**The density of W6Mo (R-3) as a function of biaxial strain in the (0001) plane**

We look for the biaxial strain in the (0001) plane that brings the density of W6Mo (R-3) to 17.2 g/cm³, to within 0.1 g/cm³, calculating with EAM in LAMMPS. The settings available for the runs were 0, +1.5, +3 and +4.5 %, and no others.

Our first run is at 0 %, and it comes out at 17.9 g/cm³. The value so far is too high. Since stretching a crystal usually lowers its density, the next setting should lie on the side that corrects this, so we try +3 %, which gives 17.3 g/cm³. With this result inside the tolerance, we can stop the search.